Here we search for a minimum direct gap of 2.29 eV, within 0.10 eV, among 11 crystals of space group P3. Candidates are calculated one at a time with LDA in VASP.

We already know the mean atomic mass of all candidates. They are listed below.

| candidate | mean atomic mass (u) |
|---|---|
| Li2SnBiAsS6 | 55 |
| Cs4WSO6 | 70 |
| Zn6Te4SeS | 84 |
| TiSi3O8 | 22 |
| Si3GeO8 | 24 |
| Cs4WTeO6 | 78 |
| Na2SnBiAsS6 | 58 |
| Si3SnO8 | 28 |
| Cs4WSeO6 | 74 |
| Tl2SnBiAsS6 | 91 |
| Mg6Te4SeS | 64 |

Earlier results tell us something useful here: among crystals of space group P3, the minimum direct gap is mostly smaller when the mean atomic mass is higher. The choice of candidates follows this trend.

For Cs4WTeO6, our first candidate, the calculation gives 2.17 eV. The value is too low, so we choose Cs4WSeO6, which has a lower mean atomic mass of 74 u. The calculation gives 2.25 eV. We are within the tolerance now, so the search stops here with this crystal after two runs.